Calculations with PBE in CP2K 2026.2 determine which share of Ge replaced by Pb brings the density of SnGeSiC (Cm) to 5.074 g/cm³, within 0.070 g/cm³. Runs are possible only at the following settings: 0, 33.3, 66.7 and 100 %.

Run 1 is made at 100 %. Result: 6.540 g/cm³. The first run used the outermost setting and gave a value that is too high. Only settings on one side remain, so the next run uses 66.7 %. It gives 5.978 g/cm³.

Fitting a straight line to the last two results puts the target near 13 %. The run is made at 0 %, the nearest available setting, and gives 5.063 g/cm³. The result matches 5.074 g/cm³ within the tolerance. The search ends here.